The study seeks the strain along [0001] under uniaxial stress at which AlGaIn2O6 (P-6m2) has a mean nearest-neighbour distance of 1.977 Å, within 0.001 Å. We run PBEsol in VASP to find it. Runs are available at 0, +0.8, +1.6 and +2.4 % and at no other setting.

The search begins at 0 %, which gives 1.964 Å. It is known that stretching a crystal usually moves its atoms apart. As the present result is too low, the search continues with +0.8 % and finds 1.969 Å. From the last two runs, a linear estimate puts the target at about +2.08 %. The run at +2.4 %, the nearest available setting, returns 1.977 Å. This is within the tolerance, so the search ends.